# Search over share of W replaced by Ta for a target Poisson's ratio in PtW3 (Pm-3n)

At which share of W replaced by Ta does the Poisson's ratio of PtW3 (Pm-3n) come to 0.312, within 0.003? We answer this with calculations using EAM in LAMMPS 22 Jul 2025. The setup permits runs at 16.7, 66.7, 83.3 and 100 %. No intermediate or further settings enter the calculation.

Starting at 66.7 %, we find 0.342.
Too high. A single run gives no direction, so we add a run at 83.3 %, which yields 0.354.
A straight line through the two latest runs points to about 25 %. The closest available setting, 16.7 %, returns 0.311.
The result meets the target of 0.312 within the tolerance, so the search stops here.